Finding the pressure that gives PaRbF6 (Cmme) the lattice parameter c I want

The question is at which pressure the lattice parameter c of PaRbF6 (Cmme) reaches 6.8669 Å, within 0.0400 Å, and rVV10 calculations in the unnamed code are used to find it. Only 0, 2.5, 5 and 7.5 GPa are available as settings for the runs.

At 5 GPa, the first result is 6.6395 Å. Because pressure usually shortens the lattice parameters, a result that is too low points toward 0 GPa. Running that setting gives 6.9750 Å.

A straight line through the last two runs reaches the target at about 1.6 GPa. The nearest available setting is 2.5 GPa, which gives 6.7520 Å. Since 0 GPa and 2.5 GPa are neighbours and their results fall on either side of 6.8669 Å, there is no setting left between them to try. Neither is within the tolerance, so the best we can report is 0 GPa with 6.9750 Å, along with a linear estimate of about 1.2 GPa for where the target would be reached.